**Candidate selection for a required formation energy among crystals of space group P4/mmm**

Which of 8 crystals of space group P4/mmm has a formation energy of -0.55 eV/atom, within 0.10 eV/atom? Candidates are calculated one by one, using LDA in SIESTA.

The mean atomic mass of each candidate is already known and is listed below.

| candidate | mean atomic mass (u) |
|---|---|
| TaCuIr2 | 157 |
| InAg6Au | 120 |
| Al4Ni2AgRu | 54 |
| ZrWO4 | 57 |
| Pd4SiGe | 88 |
| Hf2SnPbO6 | 78 |
| Tl2BiSb | 185 |
| CsZn4Bi2As | 111 |

The selection draws on earlier results for crystals of space group P4/mmm, in which a higher mean atomic mass has mostly been accompanied by a higher formation energy. First candidate: TaCuIr2, giving a formation energy of -0.43 eV/atom. The value exceeds the target. We therefore moved to CsZn4Bi2As, whose mean atomic mass is lower at 111 u, and obtained -0.02 eV/atom. The result for CsZn4Bi2As moved away from the target, contrary to the rule of thumb, so the mean atomic mass is not the only factor at work. Being too high, this points towards a lower mean atomic mass. The candidate Pd4SiGe, with a mean atomic mass of 88 u, gives -0.51 eV/atom. This crystal fits the target, and the search stops here.